The question is at which pressure the lattice parameter c of AlB4N5 (Cm) comes to 8.0262 Å, within 0.0070 Å. It is settled by rev-vdW-DF2 calculations run in VASP 6.6.1. Runs are possible only at 0, 4, 8 and 12 GPa.

The first run, at 0 GPa, gives 8.2532 Å. Pressure usually shortens the lattice parameters. With the current value too high, that points to 4 GPa, which gives 8.1206 Å. A linear estimate from the last two runs points to about 6.8 GPa. The closest available setting, 8 GPa, gives 8.0466 Å. The step helped but fell short. Continuing to 12 GPa gives 8.0095 Å. The target of 8.0262 Å is bracketed by 8 GPa and 12 GPa, adjacent settings whose results both fall outside the tolerance. The nearer one is 12 GPa (8.0095 Å). By straight-line interpolation the target would be reached at about 10.2 GPa.

Runs described so far, listed in the order made:

```
pressure (GPa)   c (Å)
0               8.2532
4               8.1206
8               8.0466
12              8.0095
```